The question here concerns SrO (rock salt): what pressure brings its mean nearest-neighbour distance to 2.54 Å, give or take 0.01 Å? Calculations with PBEsol, carried out in CP2K, provide the answer. In answering it, we can draw only on calculations at 0, 4, 8, 12 and 16 GPa, the settings at which runs are possible.

Starting at 0 GPa, we obtain 2.57 Å. The result up to this point is too high. It is known that pressure usually brings the atoms closer together, so the setting has to be shifted accordingly, and with 4 GPa the calculation gives 2.54 Å. This meets the target of 2.54 Å within the tolerance, and so the search is finished.